Which of 14 crystals that contain iron has a density of 8.0 g/cm³, within 0.2 g/cm³? The density is calculated for one candidate at a time with PET-OMat-S in UPET.

The mean atomic mass of each candidate is already known and is listed below.

| candidate | structure | mean atomic mass (u) |
|---|---|---|
| FeNiP | Pm | 49 |
| MnFeP2 | Cm | 43 |
| Fe3Ni5Pt2 | C2/m | 85 |
| Cr3Fe | Fm-3m | 53 |
| FeNi2 | P-6m2 | 58 |
| FeCo | P4/mmm | 57 |
| Fe6CoPt | P4/mmm | 74 |
| Mg6CdFeO8 | P4/mmm | 28 |
| TiInFeCo | F-43m | 69 |
| BaFeAuAs2 | I-4m2 | 108 |
| MnFeCo6 | Pmm2 | 58 |
| ZnFe6Si | R-3m | 54 |
| Fe2CoNi2Pd3 | Amm2 | 76 |
| Ga2FeO4 | spinel | 37 |

A guide for the search comes from earlier results for crystals that contain iron. Within this group, a higher mean atomic mass mostly goes with a higher density.

1. We start with MnFeCo6. Its density comes out as 9.0 g/cm³.
2. Since the value is too high, the next crystal should have a lower mean atomic mass. The choice is FeNiP, at 49 u, and it yields 7.3 g/cm³.
3. Assuming a linear relation through the last two results, the target corresponds to a mean atomic mass of about 53 u. The remaining candidate closest to this is Cr3Fe, with a mean atomic mass of 53 u, and it yields 7.7 g/cm³.
4. Since the value is too low, the next crystal should have a higher mean atomic mass. The choice is FeCo, at 57 u, and it yields 8.4 g/cm³.
5. The value is too high. We move to a lower mean atomic mass and take ZnFe6Si (54 u), which gives 7.9 g/cm³.

That is within the tolerance, so this is the crystal the search was meant to find.